### Finding the biaxial strain in the (100) plane that gives MgCuP (Pnma) a set volume per atom

Which biaxial strain in the (100) plane gives MgCuP (Pnma) a volume per atom of 15.22 Å³, within 0.02 Å³? Runs with SevenNet-l3i5 in SevenNet 0.13.0 settle it. Only -1, 0, +1 and +2 % are available as settings for the runs.

A first calculation at 0 % yields 14.91 Å³. The current result is too low. Because stretching a crystal usually gives it more volume, the step goes to +1 %. It gives 15.07 Å³.

The linear estimate from the last two runs is about +1.9 %, so the next run is at +2 %, the closest available setting: 15.23 Å³. That meets the target 15.22 Å³ within the tolerance. Search complete after three runs.